The biaxial strain in the (001) plane at which the in-plane stress of TiNb3Co4 (P4/mmm) reaches 3.836 GPa, within 0.400 GPa, is sought. It is determined by calculations with PBE in VASP. Calculations are available only at the settings -2, -1, +1 and +2 %.

At −1 %, a value of −2.441 GPa is obtained.

The current value being too low, the next setting is taken on the side indicated by the fact that more stretching needs more tensile stress. At +2 %, 4.006 GPa is found.

With this result inside the tolerance, the search is complete after two runs.